Ionisation energy among films that contain arsenic

The task is to find, among 11 films that contain arsenic, a crystal whose ionisation energy is 4.813 eV to within 0.070 eV. The ionisation energy is computed with HSE06 in the unnamed plane-wave code, one crystal after another. We did not relax the structures again, since they had already been relaxed with PBEsol. The table below lists the band gap for each candidate, taken from earlier calculations.

| candidate | crystal structure | film | band gap (eV) |
|---|---|---|---|
| Ga5AsP4(11-20) | R3m | 7.8 Å | 1.80 |
| Rh4SbAs3Te4(001) | – | 12 Å, Sb at the surface | 0.63 |
| Al4SbAs3(10-10) | – | 14 Å, Sb at the surface | 1.20 |
| Sr2ZnAsP(100) | Cmc2_1 | 4.2 Å | 0.85 |
| AlIn2Sb2As(100) | Imm2 | 8.8 Å | 1.39 |
| In2AsP(11-20) | R3m | 10.6 Å | 1.53 |
| Ga3InSb2AsP(010) | Cm | 10.5 Å | 1.24 |
| La5As4P(100) | Immm | 8.6 Å | 0.46 |
| GaIn2As3(11-20) | P3m1 | 8.4 Å | 1.64 |
| Rh4BiAs3Te4(001) | – | 12 Å, Bi at the surface | 0.46 |
| Rh4As3PTe4(001) | – | 12 Å, P at the surface | 0.51 |

For films that contain arsenic, earlier results suggest a simple rule: a larger band gap usually means a higher ionisation energy. We let this rule steer the search. The first calculation, for Ga5AsP4(11-20), gives 5.714 eV. That is too high, so the next candidate has a smaller band gap: Al4SbAs3(10-10), with 1.20 eV. It gives 4.811 eV. This is the crystal that meets the target of 4.813 eV, so the search is complete.